# Setting the strain normal to the plane of ZrTi2Pb3O9 (Pmm2) through the choice of biaxial strain in the (100) plane

Find the biaxial strain in the (100) plane for which the strain normal to the plane of ZrTi2Pb3O9 (Pmm2) is -0.705 %, to within 0.200 %. The strain normal to the plane comes from PBEsol calculations in VASP 6.6.1. The available settings are -2, -1, +1 and +2 %. There are no runs at any other setting.

The first run is at +2 % and gives -1.474 %. The value so far is too low. Since a crystal that is stretched in a plane usually gets thinner across it, the next setting to try is -1 %, on the side that this points to. It gives 0.789 %. On a straight line through the last two results, the target sits at about +1.0 %. At +1 %, the nearest setting, we get -0.751 %. That meets the target of -0.705 % within the tolerance, which ends the search.